## Finding the share of Si replaced by Ge at which SiO2 (P6_3/mmc) has the desired density

At what share of Si replaced by Ge does the density of SiO2 (P6_3/mmc) reach 1.928 g/cm³, within 0.030 g/cm³? This is determined by calculations with revPBE+D3(BJ) in VASP 6.6.1. Only the settings 0, 25, 50, 75 and 100 % are available for runs.

The first run, at 50 %, gives 2.335 g/cm³. Too high. With one run only, the direction is unclear, and a second run at 100 % is made. It yields 2.622 g/cm³. The last step led away from the target. Turning to the other side, the run at 25 % gives 2.148 g/cm³. The direction was correct but the distance insufficient, so 0 % is tried next. It yields 1.930 g/cm³. Since this is within the tolerance, the search is closed, having taken four runs in total.